This section searches for the number of layers at which GeSe (Pnma) has a minimum direct gap of 1.02 eV, within 0.01 eV. The runs use LDA in GPAW 26.7.0. These calculations start from structures that had already been relaxed with rVV10. The data set covers 1, 2, 3 and 4 layers and no intermediate settings.

Starting at 4 layers gives a value of 0.91 eV.

Starting from an end of the range produced a value that was too low, so all remaining candidates lie on one side. Next in line is 3 layers, with a result of 0.95 eV.

The last step went the right way but not far enough, so the next run goes further, to 1 layer. It gives 1.19 eV.

The runs at 1 layer and 3 layers enclose the target. At 2 layers, between them, the result is 1.02 eV.

With the target of 1.02 eV met within the tolerance, the search ends.